Search among 11 crystals of three elements for a transverse speed of sound of 1.3 km/s (tolerance 0.1 km/s). Each candidate run separately, SevenNet-l3i5 in SevenNet 0.13.0.

Earlier calculations give the following mean nearest-neighbour distance for the candidates.

| candidate | mean nearest-neighbour distance (Å) |
|---|---|
| MoPb3O8 (Immm) | 2.054 |
| Ti3VO8 (C2/m) | 1.954 |
| HfSiC2 (P3m1) | 1.986 |
| ScAlO3 (R3c) | 1.931 |
| TaSi2C3 (Imm2) | 1.934 |
| Ba4CaO5 (I4/m) | 2.601 |
| La3SnO (Pm-3m) | 2.744 |
| LiMg2Au (R-3m) | 2.748 |
| TaNbN2 (Ama2) | 2.231 |
| HfGeO4 (I4_1md) | 1.935 |
| Sr2NF (Fd-3m) | 2.638 |

For crystals of three elements, earlier results give a trend: where the mean nearest-neighbour distance is larger, the transverse speed of sound is mostly lower. The choice of candidates follows this.

The first candidate, MoPb3O8, gives 2.1 km/s. Above target, so larger mean nearest-neighbour distance next: TaNbN2, mean nearest-neighbour distance 2.231 Å, gives 4.1 km/s. TaNbN2 moved the result away from the target, against the rule of thumb. Mean nearest-neighbour distance does not decide alone. Search continues. As the result lies above the target, the next choice is LiMg2Au, with a larger mean nearest-neighbour distance of 2.748 Å. It gives 1.4 km/s. This crystal fits. No further candidates checked.